Calculations with HSE06 in the unnamed code are used to find the biaxial strain in the (100) plane at which the strain normal to the plane of Nb2O5 (C2/m) matches -0.6 %, with a tolerance of 0.1 %. Runs were possible at -1.5, -0.75, +0.75 and +1.5 % only, and the discussion below is confined to these settings.

The first calculation, at -1.5 %, gives 1.2 %. At -0.75 %, the calculation gives 0.6 %. This setting was selected because the preceding value was too high and because a crystal that is stretched in a plane usually gets thinner across it. A linear estimate based on the last two runs places the target near +0.75 %. The closest setting that can be used is +0.75 %, and there the result is -0.6 %. As this value is within the tolerance of the target, the search is concluded, having required three runs in total.